### Screening of crystals that contain vanadium for a target formation energy

Among 9 crystals that contain vanadium, a crystal with a formation energy of -0.71 eV/atom, within 0.10 eV/atom, is sought. Candidates are calculated one after the other with PBEsol in VASP.

Values of mean nearest-neighbour distance from earlier calculations are given below for each candidate.

```json
[
  {"candidate": "Ta2NbVO10", "structure": "Cm", "mean nearest-neighbour distance (Å)": 1.86},
  {"candidate": "V4AlGaBi2O16", "structure": "P1", "mean nearest-neighbour distance (Å)": 1.81},
  {"candidate": "V2HgS4", "structure": "spinel", "mean nearest-neighbour distance (Å)": 2.42},
  {"candidate": "VMnPbAs", "structure": "P3m1", "mean nearest-neighbour distance (Å)": 2.52},
  {"candidate": "VP2", "structure": "C2/m", "mean nearest-neighbour distance (Å)": 2.36},
  {"candidate": "V2Ni", "structure": "antifluorite", "mean nearest-neighbour distance (Å)": 2.39},
  {"candidate": "YScV2O8", "structure": "I-4", "mean nearest-neighbour distance (Å)": 1.82},
  {"candidate": "ZrVAl6", "structure": "P4/mmm", "mean nearest-neighbour distance (Å)": 2.75},
  {"candidate": "V5Sn", "structure": "Cmmm", "mean nearest-neighbour distance (Å)": 2.53}
]
```

The selection is guided by a trend seen in earlier results for crystals that contain vanadium: where the mean nearest-neighbour distance is larger, the formation energy is mostly higher as well. A first calculation was made for YScV2O8, giving -3.02 eV/atom. To bring the result up, a candidate with a larger mean nearest-neighbour distance is needed. The next calculation is for V2HgS4, with a mean nearest-neighbour distance of 2.42 Å, and gives -0.68 eV/atom. The result matches the target, -0.71 eV/atom, and this crystal is accepted. The search is completed after two runs.